## Screening crystals of space group P2/m for a target band gap

The aim is to find, among 10 crystals of space group P2/m, a crystal whose band gap is 3.45 eV to within 0.10 eV. Candidates are calculated one after another using HSE06@PBE in GPAW 26.7.0. Prior to these calculations, all structures were relaxed using r2SCAN. For all candidates, the mean atomic mass is available in advance, as follows.

| candidate | mean atomic mass (u) |
|---|---|
| InCdS2Cl | 65 |
| Mg5ZnO6 | 24 |
| SiGe3O8 | 31 |
| Nb2O5 | 38 |
| BaSrHfSnO6 | 62 |
| GaCdS2Cl | 56 |
| ZrHf2GeO8 | 54 |
| Pb8Se5S3 | 134 |
| HfGe3O8 | 44 |
| Mg6ZnCdO8 | 28 |

Among crystals of space group P2/m, a higher mean atomic mass has in earlier results mostly gone together with a smaller band gap. The search makes use of this tendency.

Pb8Se5S3 is calculated first. Its band gap is 0.72 eV. Being too low, the last result points to a lower mean atomic mass. InCdS2Cl, with 65 u, is calculated next and gives 1.49 eV. The value lies below the target. Moving to a lower mean atomic mass, the next choice is Mg6ZnCdO8 (mean atomic mass: 28 u), with the result 4.39 eV. From the last two results, a straight line indicates a mean atomic mass of roughly 40 u. Nb2O5, whose mean atomic mass of 38 u is nearest among those left, gives 3.53 eV. This is the crystal that was sought, and the search ends here.